Searching crystals that contain scandium for a wanted value of formation energy

The target was a formation energy of -2.879 eV/atom, with a tolerance of 0.100 eV/atom, and the candidates were 16 crystals that contain scandium. Each run used LDA in VASP 6.6.1 and covered a single candidate. Each candidate's mean nearest-neighbour distance had been calculated earlier. The values were as follows.

| candidate | mean nearest-neighbour distance (Å) |
|---|---|
| ScInO3 (P3m1) | 2.10 |
| LaSc3 (Cu3Au type) | 3.28 |
| Sc3GaIn2N6 (C2/m) | 2.18 |
| LaMgScO4 (I4mm) | 1.96 |
| ScTaO4 (P-4m2) | 2.01 |
| ScZr2C3 (I4/mmm) | 2.31 |
| YSc6AlN8 (Pm) | 2.17 |
| ScTi6Mo (P-6m2) | 2.81 |
| YScGaInN4 (P2/m) | 2.26 |
| LaSc2BiO6 (P-3m1) | 2.10 |
| Ba2ScBiO6 (P4/mmm) | 2.23 |
| ScTiO3 (R3c) | 1.98 |
| ScInN2 (C2/m) | 2.23 |
| LuSc2AlO6 (R3) | 1.96 |
| Sc2Si2O7 (C2/m) | 1.70 |
| Sc2AlN3 (C2/m) | 2.10 |

The choice was guided by earlier results for crystals that contain scandium: among them, a larger mean nearest-neighbour distance mostly came with a higher formation energy.

The search started with Ba2ScBiO6. Its formation energy was -2.750 eV/atom.

Being too high, the result led to the choice of Sc3GaIn2N6, a crystal with a smaller mean nearest-neighbour distance of 2.18 Å, which yielded -1.145 eV/atom.

Contrary to the rule of thumb, the value for Sc3GaIn2N6 lay further from the target, which showed that mean nearest-neighbour distance alone did not decide the outcome. We continued. Since the last result was too high, a candidate with a smaller mean nearest-neighbour distance was taken. For LaMgScO4 (1.96 Å), -3.370 eV/atom was obtained.

Drawing a straight line through the last two results, we estimated that the target lay at a mean nearest-neighbour distance of about 2.01 Å. The closest remaining candidate was ScTaO4 (2.01 Å), which gave -3.497 eV/atom.

The rule of thumb failed for ScTaO4, whose result moved away from the target. Since mean nearest-neighbour distance evidently did not settle the matter alone, we carried on. Since the value was below the target, the search moved to a larger mean nearest-neighbour distance with YSc6AlN8, at 2.17 Å, which gave -2.117 eV/atom.

The last value exceeded the target, so ScInO3, with its smaller mean nearest-neighbour distance of 2.10 Å, was calculated next, giving -2.830 eV/atom.

This crystal met the target within the tolerance, and the search ended after six runs.